# Sr2TiPbO6 (P4/mmm): finding the pressure that gives a chosen minimum direct gap

This section determines the pressure at which Sr2TiPbO6 (P4/mmm) attains a minimum direct gap of 2.22 eV, with a tolerance of 0.02 eV. All runs use PBEsol in GPAW. Only the settings 0, 2.5, 5 and 7.5 GPa can be computed.

The first run, at 0 GPa, gives 1.81 eV. The opening run sat at one end of the range of settings. Its value is too low. This leaves only the settings on one side. The search continues with 5 GPa, which yields 2.09 eV.

By a linear estimate, the target lies at about 7.3 GPa. The closest setting we can use is 7.5 GPa, which gives 2.21 eV. The tolerance is satisfied. The search therefore ends.